### Looking through crystals that contain hafnium for the right mean nearest-neighbour distance

Which of these 14 crystals that contain hafnium has a mean nearest-neighbour distance of 2.192 Å, within 0.030 Å? We calculate the mean nearest-neighbour distance one candidate at a time with r2SCAN in VASP 6.6.1. Here is the mean atomic mass of each candidate, which we already know:

```
candidate	mean atomic mass (u)
Hf3NbN4 (R-3m)	85.55
ZrHf2GeO8 (I-42m)	54.07
HfTaSi (P4/nmm)	129.17
La2HfTe2N2 (P-6m2)	105.65
HfTiSe4 (Pc)	90.37
Hf2Ni3Si4 (Cmce)	71.71
ZrHfCo4Si4 (P4/mmm)	61.78
HfTaPd2Si4 (Pm)	85.58
HfSiO4 (P-42_1m)	45.10
HfTiNbN3 (P3m1)	60.21
ZrHfTi4N6 (C2/m)	45.44
Ba4ZrHf2TiO12 (P4/mmm)	61.87
Ca3Hf3Sn2C2 (P-4m2)	91.71
Hf4TiSi5 (Immm)	90.23
```

We lean on earlier results for crystals that contain hafnium, in which a higher mean atomic mass mostly goes together with a larger mean nearest-neighbour distance.

Our first calculation, for Hf4TiSi5, gives 2.629 Å. The result is above the target, so the next pick has a lower mean atomic mass. That is ZrHf2GeO8, with 54.07 u, and it gives 1.942 Å. Going by a linear estimate from the last two results, the target lies at a mean atomic mass of about 67.23 u. The best match left is Hf2Ni3Si4 at 71.71 u, giving 2.401 Å. A straight line through the last two results puts the target at a mean atomic mass of about 63.68 u. Of the candidates left, Ba4ZrHf2TiO12 comes closest, with 61.87 u, and it gives 2.212 Å. So this is the crystal we were looking for, and the search ends after four runs.